Calculations with PBEsol in the unnamed plane-wave code are used to find the biaxial strain in the (0001) plane at which the volume per atom of SiGe (R3m) is 21.457 Å³, within 0.030 Å³. The set of settings at which runs are possible is limited to -0.5, 0, +0.5 and +1 %.

Starting at 0 %, the calculation returns 21.276 Å³. The current value is too low. It is known that stretching a crystal usually gives it more volume. The search therefore moves to +0.5 %, which yields 21.445 Å³. This value meets the target of 21.457 Å³ within the tolerance, and no further run is needed.